### Matching a required band gap within a set of crystals that contain sulfur

We are looking for a band gap of 1.85 eV, within 0.06 eV, among 14 crystals that contain sulfur. The band gap is calculated for one crystal at a time, with r2SCAN+D3(BJ) in GPAW. All crystal structures were first relaxed with PBE+D3(BJ), and the calculations were then done on those structures. To guide the choice, we use the mean atomic mass, which is known for all candidates:

```
candidate           mean atomic mass (u)
GaS (P-6m2)                         50.9
Ga4Te3Se2S (Cm)                     85.2
Ge2SeS3 (Cm)                        53.4
Al2SeS (P2_1/m)                     41.2
Ga4In4Se5S3 (P3m1)                  76.8
Ga3InS4 (P3m1)                      56.5
In2SeS (P3m1)                       85.2
Bi2S2O (P4/nmm)                     99.6
Ga2TeS (P-6m2)                      74.8
Ga2SeS (P6_3mc)                     62.6
Bi2S3 (C2/m)                       102.8
Ga2In2SeS3 (P3m1)                   68.0
GaInS2 (Pm)                         62.2
ZnGa2S4 (I-4)                       47.6
```

Among crystals that contain sulfur, a higher mean atomic mass has mostly gone with a smaller band gap in earlier results, which tells us where to look. The first candidate is Ga3InS4. Its band gap comes out as 1.67 eV. Being below the target, the result points to a lower mean atomic mass. For GaS (mean atomic mass 50.9 u), the calculation gave 1.83 eV. So this crystal is the one we were looking for.